We wanted to find the biaxial strain in the (0001) plane at which ZrTe2 (CdI2 type) had a density of 6.999 g/cm³, give or take 0.010 g/cm³. For that we ran LDA in Quantum ESPRESSO. Only the settings -0.75, 0, +0.75 and +1.5 % are admissible for the calculations.

Our first try was at 0 %, which came out at 6.927 g/cm³. At this point the value was too low. We knew that stretching a crystal usually lowers its density, so we moved to -0.75 %, which gave 7.003 g/cm³. This result was close enough to the target of 6.999 g/cm³, and the search ended after two runs.